We look for the strain along [11-20] under uniaxial stress at which MgAl2C2 (P-3m1) has a mean nearest-neighbour distance of 2.0734 Å. A deviation of up to 0.0010 Å is accepted. The calculations use PBEsol in VASP. Calculations are available only at -3, -2, -1 and 0 %.

The search starts at 0 %. The result is 2.1016 Å. The current value is too high. From physics, stretching a crystal usually moves its atoms apart. The search therefore moves to -2 %. This run gives 2.0823 Å. Drawing a straight line through the last two results gives about -2.9 % for the target. The nearest setting available is -3 %. It yields 2.0733 Å. This is within the tolerance of the target. The search stops here.

All runs from this section appear in the table below. They are given in the order in which they were made.

| strain (%) | mean nearest-neighbour distance (Å) |
|---|---|
| 0 | 2.1016 |
| -2 | 2.0823 |
| -3 | 2.0733 |